# Which biaxial strain in the (100) plane gives the wanted density of states near the Fermi level for In2B2AsP3 (Pmm2)

This search looks for the biaxial strain in the (100) plane that gives In2B2AsP3 (Pmm2) a density of states near the Fermi level of 0.12 states/eV per atom. The tolerance is 0.01 states/eV per atom. Each run uses PBEsol in GPAW. The search is limited to -1.5, 0, +0.75 and +1.5 %. Runs cannot be made at any other setting.

The first run is at 0 %. It gives 0.08 states/eV per atom.

The result lies below the target. A second setting is needed to see the trend. At +0.75 %, the value is 0.12 states/eV per atom.

That is close enough to 0.12 states/eV per atom. No further runs are needed.